Which of 13 crystals that contain sulfur has a volume per atom of 14.2 Å³, within 0.3 Å³? We calculate the volume per atom with PBE+D4 in VASP 6.6.1, one candidate after another. The mean atomic mass of each candidate is already known and appears in the following table.

| candidate | structure | mean atomic mass (u) |
|---|---|---|
| CdHgTeS | P3m1 | 118.16 |
| Ga2SeS | P-6m2 | 62.62 |
| Zn2Cd2SeS3 | P3m1 | 66.34 |
| GaInS2 | R3m | 62.17 |
| Na2S | antifluorite | 26.01 |
| CdHgS2 | P3m1 | 94.28 |
| CuHgTeS | P3m1 | 105.95 |
| CdZnS2 | P3m1 | 60.48 |
| HgS | P3_221 | 116.33 |
| Al5CuS8 | F-43m | 32.50 |
| Na6S2ClO8F | Fm-3m | 21.36 |
| Al2SeS | P-3m1 | 41.25 |
| ZnHgS2 | P3m1 | 82.52 |

Earlier results for crystals that contain sulfur show that those with a higher mean atomic mass mostly have a larger volume per atom. This guides the choice of candidates.

We calculate Ga2SeS first and obtain 22.5 Å³. The result is too high. A lower mean atomic mass points to Na6S2ClO8F, with 21.36 u, and the calculation gives 14.3 Å³. With this value within the tolerance, the search has found its crystal after two runs.